## Biaxial strain in the (001) plane as a means of adjusting the mean nearest-neighbour distance of TiMoSi2 (Pmm2)

The question was at which biaxial strain in the (001) plane the mean nearest-neighbour distance of TiMoSi2 (Pmm2) comes to 2.572 Å, within 0.003 Å. We answered it with LDA calculations in VASP. Runs can be performed at -1.5, -0.75, 0, +0.75 and +1.5 %, and at no other setting.

A first calculation at 0 % yielded 2.585 Å. So far the result is too high. It is known that stretching a crystal usually moves its atoms apart. The search therefore moves to -1.5 %. There the value is 2.561 Å. A linear estimate from the last two runs places the target near -0.81 %. We used the nearest available setting, -0.75 %, and obtained 2.573 Å. This meets the tolerance. In total, the search required three runs.